# Finding a crystal with a given Young's modulus among crystals that contain indium

The aim was to find, among 11 crystals that contain indium, a crystal with a Young's modulus of 193.46 GPa within 6.00 GPa. Calculations used MACE-MPA-0+D3(BJ) in MACE 0.3.16, one candidate after another.

The table below lists the mean nearest-neighbour distance of each candidate from earlier calculations.

```
candidate	structure	mean nearest-neighbour distance (Å)
ScInN2	R3m	2.11
Y2GaInO6	R3	2.09
Al2GaIn2P5	Pm	2.41
Al3In3Sb5As	Pmm2	2.66
Lu2GaInO6	P-3m1	2.14
InBN2	Pmn2_1	1.72
Mg2In2Te2S3	P-3m1	2.57
AlGa3In2As6	C222	2.50
Ga3InSe2S2	P3m1	2.45
Al4In4Te2Se3S3	P3m1	2.56
GaInO3	R3c	1.99
```

Among crystals that contain indium, a larger mean nearest-neighbour distance mostly goes with a lower Young's modulus, according to earlier results. This trend guided the search.

The first calculation, for InBN2, gives 252.02 GPa. The result exceeds the target. GaInO3, with its larger mean nearest-neighbour distance of 1.99 Å, gives 195.84 GPa. This crystal meets the target of 193.46 GPa, and the search ends.